**Search over biaxial strain in the (001) plane for the minimum direct gap of Na3AlSeC (Ima2)**

Calculations with PBEsol in VASP were used to find the biaxial strain in the (001) plane at which the minimum direct gap of Na3AlSeC (Ima2) came to 0.869 eV, to within 0.006 eV. Runs were available for -2, -1, 0, +1 and +2 %, and only for these.

Starting at 0 %, the calculation returned 0.931 eV. Since the result was too high and a single run gave no direction, a second run followed at +1 %. The result was 0.902 eV. The straight line through the last two points crossed the target at about +2.1 %. At +2 %, the nearest setting, the result was 0.871 eV. With this the target of 0.869 eV was met within the tolerance, and the search stopped.